The 11 crystals of three elements are searched for a volume per atom of 21.890 Å³, within 0.700 Å³, by calculating one candidate at a time with PBE in VASP 6.6.1.

The mean atomic mass of each candidate is already known:

| candidate | structure | mean atomic mass (u) |
|---|---|---|
| CoNiB2 | Amm2 | 34.81 |
| CuPtSn2 | P-3m1 | 124.01 |
| Ca5Ni2Sb6 | Pbam | 80.64 |
| TiTa3C4 | Cmmm | 79.85 |
| CaGa2C2 | P2/m | 40.71 |
| In7AsP6 | Imm2 | 76.04 |
| YCr2Fe10 | Immm | 57.80 |
| NbMnN | I-4m2 | 53.95 |
| Ba2ZrTe4 | I4/mmm | 125.18 |
| Hg5SeS4 | Immm | 121.02 |
| AlAgS2 | I-42d | 49.74 |

In earlier results for crystals of three elements, the volume per atom is mostly larger where the mean atomic mass is higher. Candidates are chosen accordingly.

1. Starting with NbMnN gives 12.379 Å³.
2. Too low. Next is TiTa3C4, whose mean atomic mass is higher at 79.85 u, giving 10.987 Å³.
3. With TiTa3C4, the result moves away from the target despite its mean atomic mass. The search proceeds. Since the value is too low, the search moves to a higher mean atomic mass: Hg5SeS4 (121.02 u), giving 22.249 Å³.

After three runs, Hg5SeS4 meets the target with 22.249 Å³.